Search for a wanted volume per atom among crystals that contain copper

Out of 9 crystals that contain copper, one with a volume per atom of 20.9 Å³ is wanted, within 0.3 Å³. The volume per atom of each candidate is calculated separately, with revPBE in VASP.

The known mean atomic mass of all candidates is listed below.

```
candidate	mean atomic mass (u)
Cu2HgSnS4 (I-4)	71.8
TiNbAl4CuRu (Pmm2)	51.7
TiNbAl4CuRu (P-4m2)	51.7
CuCl (wurtzite)	49.5
ZrTaCu2 (P4mm)	99.8
Al2CoCu (I4/mmm)	44.1
TiNbAl4Cu2 (P-4m2)	47.0
Cu2O (Pn-3m)	47.7
Cu2ZnSnS4 (I-4)	54.9
```

Since earlier results for crystals that contain copper mostly pair a higher mean atomic mass with a larger volume per atom, the mean atomic mass of each candidate serves as a guide to its volume per atom.

The search begins with TiNbAl4CuRu (Pmm2). Its volume per atom is 15.5 Å³.

That is too low. A candidate with a higher mean atomic mass is needed, so Cu2HgSnS4 (71.8 u) comes next and gives 22.7 Å³.

The result is above the target. We therefore move to a crystal with a lower mean atomic mass, namely Cu2ZnSnS4 (54.9 u), which gives 21.0 Å³.

That value is close enough to 20.9 Å³, so this crystal is the one sought, found after three runs.